One of 14 crystals of three elements is wanted whose band gap is 4.876 eV within 0.200 eV. The band gap comes from revPBE runs in VASP, one crystal per run. Geometries come from an earlier relaxation with r2SCAN. The mean atomic mass of each candidate is already known:

| candidate | structure | mean atomic mass (u) |
|---|---|---|
| In3Au2Sn | R3m | 142.9 |
| In3Au2Sn | R-3m | 142.9 |
| Si3GeO8 | P3 | 23.7 |
| Ta4BC | P4/mcc | 124.4 |
| AgAuSn3 | C2 | 132.2 |
| Ge3SnTe4 | Cm | 105.9 |
| In2Ge2O7 | Fd-3m | 44.3 |
| ZrHf3O8 | Cmmm | 62.9 |
| TaVO5 | Cmmm | 44.6 |
| Ge3PbTe4 | Cm | 116.9 |
| MoPb2O5 | C2/m | 73.8 |
| CaTiO3 | Pnma | 27.2 |
| Zr2Nb3N5 | R-3m | 53.1 |
| Mg4Zn3O7 | C2/m | 29.0 |

Earlier results for crystals of three elements show that those with a higher mean atomic mass mostly have a smaller band gap. This guides the choice of candidates.

We start with Mg4Zn3O7 and obtain 2.311 eV. Since that is too low, Si3GeO8, with a lower mean atomic mass of 23.7 u, is next. Result: 4.959 eV. Done: Si3GeO8, with 4.959 eV.